At what pressure is the mean nearest-neighbour distance of V12AlSn3 (Pmmm) equal to 2.4448 Å, within 0.0040 Å? We answer with PBE runs in SIESTA. We may compute the crystal at 0, 5, 10 and 20 GPa and at no other setting.

The first run, at 0 GPa, gives 2.4850 Å. So far the result is too high, and pressure usually brings the atoms closer together. This points to 10 GPa, which gives 2.4430 Å. The result meets the target 2.4448 Å within the tolerance, so no further run is needed.